For Sr2SiCN4 (C2/m), we look for the biaxial strain in the (001) plane at which the band gap comes to 1.265 eV within 0.010 eV. All runs use WC and are done in Quantum ESPRESSO 7.5. All calculations start from structures relaxed earlier with PBEsol. Runs can be done at -2.4, -1.6, -0.8 and 0 %, but not at any setting in between or beyond.

The first run, at 0 %, gives 1.464 eV.
The value from the first run, taken at one end of the settings, is too high. Settings on one side are all that is left to try. Next comes -1.6 %, giving 1.261 eV.
With 1.261 eV at -1.6 %, the target of 1.265 eV is met after two runs.